Target: an elastic constant C33 of 126.5 GPa, within 20.0 GPa. Candidates: 13 crystals of space group P-6. Method: SevenNet-l3i5 in SevenNet, one calculation at a time.

Earlier calculations give the formation energy of each candidate:

```
candidate    formation energy (eV/atom)
Mn3Ni3SbP2                      -0.4057
TiNbN2                          -1.2517
Mn3Ni3GeP2                      -0.5011
NbAlN2                          -0.8171
Ta2NbN3                         -1.1558
Mn3Ni3BiP2                      -0.2834
Na3Ga2In3N6                      0.1492
NbMoN2                          -0.7387
ZrTiO2                          -2.4925
ZrMoN2                          -0.8276
Ge3Sn3N8                         0.1222
Zr3Co3Si2Ge                     -0.7909
Ta3Al3N8                        -1.0841
```

For crystals of space group P-6, a higher formation energy mostly goes with a lower elastic constant C33. We use this to pick the next candidate. Start with Ta2NbN3. Result: 549.7 GPa. The last result is too high. So a crystal with a higher formation energy is next: Na3Ga2In3N6, with 0.1492 eV/atom. It gives 126.8 GPa. The tolerance is met, so this is the crystal we wanted.